Among 8 crystals of space group P2_13 that contain sulfur, which has a bulk modulus of 135 GPa, within 2 GPa? To find out, we calculated the bulk modulus of one candidate at a time with PBEsol in VASP 6.6.1.

Earlier calculations give the formation energy of every candidate. These values are collected in the table below.

| candidate | formation energy (eV/atom) |
|---|---|
| NiAsS | -0.42 |
| SnSO | -0.89 |
| NiSbS | -0.41 |
| ZrSO | -2.62 |
| CoAsS | -0.57 |
| CoSbS | -0.47 |
| PdAsS | -0.42 |
| HfSO | -2.67 |

For crystals of space group P2_13 that contain sulfur, earlier results indicate that the bulk modulus is mostly lower where the formation energy is higher. The choice of candidates follows this trend.

Starting with NiAsS, we obtain a bulk modulus of 130 GPa. Too low a value calls for a lower formation energy. The next candidate is CoAsS, at -0.57 eV/atom, and it gives 159 GPa. A linear estimate from the last two results places the target near a formation energy of -0.45 eV/atom. The closest remaining candidate is CoSbS, at -0.47 eV/atom, which gives 136 GPa. The search is complete: this is the crystal being looked for.